The task is to find out at which biaxial strain in the (10-10) plane the density of TiIn3O6 (R3) equals 6.29 g/cm³, within 0.02 g/cm³, using calculations with PBE in Quantum ESPRESSO. Only the settings -2.4, -1.2, 0, +1.2 and +2.4 % can be used for the runs, so we have to pick from this list.

At 0 %, the first calculation gives 6.37 g/cm³. The value so far is too high. Since stretching a crystal usually lowers its density, the next run uses +1.2 %, and it gives 6.29 g/cm³. This result is within the tolerance, and we are done after two runs.